### Exercise: setting the band gap of K3TaNb2O9 (Cmmm) by changing the biaxial strain in the (001) plane

We want to know at which biaxial strain in the (001) plane the band gap of K3TaNb2O9 (Cmmm) comes to 1.55 eV, allowing 0.01 eV either way. PBE calculations in SIESTA 5.4.2 will tell us. All calculations start from structures relaxed beforehand with PBEsol. In this exercise, calculations are limited to -0.8, 0, +0.8 and +1.6 %.

The first run, at +0.8 %, gives 1.58 eV. The result is too high, but a single run cannot tell us which way to move. A second run at -0.8 % gives 1.64 eV. Drawing a straight line through the last two results, we expect the target at about +1.60 %. We run at the closest available setting, +1.6 %, and get 1.54 eV. This is within the tolerance, so the search ends here.